Sr2In2O5 (Ima2): strain along [001] under uniaxial stress required for a given minimum direct gap

Calculations with LDA in VASP 6.6.1 were used to find at which strain along [001] under uniaxial stress the minimum direct gap of Sr2In2O5 (Ima2) came to 0.806 eV, within 0.006 eV. Before these calculations, all structures had been relaxed using PBE. Only the settings -3, -2, -1 and 0 % were open to calculation.

The search began at 0 %, where the calculation gave 0.881 eV. The value from the first run was too high, and that run had already used a setting at the limit of the range. This left settings on one side only. The run with -1 % gave 0.846 eV. A straight line through the last two runs reached the target at about -2.1 %. The nearest available setting, -2 %, gave 0.804 eV. At -2 % the value of 0.804 eV met the target, and the search ended after three runs.